## Setting the lattice parameter c of TaNb5N6 (P-62m) by share of Nb replaced by V

The aim is to find the share of Nb replaced by V at which TaNb5N6 (P-62m) has a lattice parameter c of 5.388 Å within 0.020 Å, using r2SCAN calculations in VASP. Runs are available only at 0, 20, 60, 80 and 100 %.

The search starts at 0 %, where the value is 5.592 Å. With the first run at an end of the range and its result too high, the remaining candidates lie on one side. 20 % is run next and gives 5.526 Å. From the last two runs, a straight line places the target at roughly 62 %, so the nearest available setting, 60 %, is run next and gives 5.395 Å. The result matches the target of 5.388 Å within the tolerance, so the search stops after three runs.